Runs at different values of the pressure were performed with PET-OMat-S in UPET 0.3.1 in order to bring the mean nearest-neighbour distance of Co2Sn3Pb (Fmm2) to 2.7418 Å, within 0.0030 Å. The settings accessible to the calculations are restricted to 0, 2, 4, 6 and 8 GPa.

Starting at 0 GPa, the calculation yields 2.7604 Å. The last value was found to be too high. This points to the side of 4 GPa, because pressure usually brings the atoms closer together, and a value of 2.7246 Å was obtained with that setting. The straight line through the two latest values crosses the target at roughly 2.1 GPa. Accordingly, 2 GPa is chosen as the nearest available setting, and 2.7414 Å is obtained. This result meets the target within the tolerance. The search was accordingly concluded, three runs having been made in all.